Calculations with r2SCAN+rVV10, run in VASP, are used to find the biaxial strain in the (0001) plane that gives HfSnSe2S2 (P3m1) a density of 6.198 g/cm³ within 0.020 g/cm³. Runs may be made at -3, -1.5, 0, +1.5 and +3 %. No other settings are possible.

Starting at -1.5 %, the result is 6.068 g/cm³.

The value obtained is too low. Physically, stretching a crystal usually lowers its density. The search accordingly proceeds to -3 %, with a result of 6.206 g/cm³. The result lies within the tolerance of the target value, so the search is complete after two runs.